Which biaxial strain in the (001) plane brings MgZnAl4O8 (F-43m) to the wanted density

Here is how I looked for the biaxial strain in the (001) plane that brings the density of MgZnAl4O8 (F-43m) to 3.968 g/cm³, within 0.006 g/cm³. All runs used MACE-MPA-0+D3(BJ) in MACE 0.3.16. Runs are possible at 0, +1.2, +2.4 and +3.6 % and at no setting in between.

First I tried +1.2 % and got 4.005 g/cm³.
With the current value too high, and given that stretching a crystal usually lowers its density, the sensible next step was +2.4 %. It produced 3.967 g/cm³.
That was close enough, so the search ended after two runs.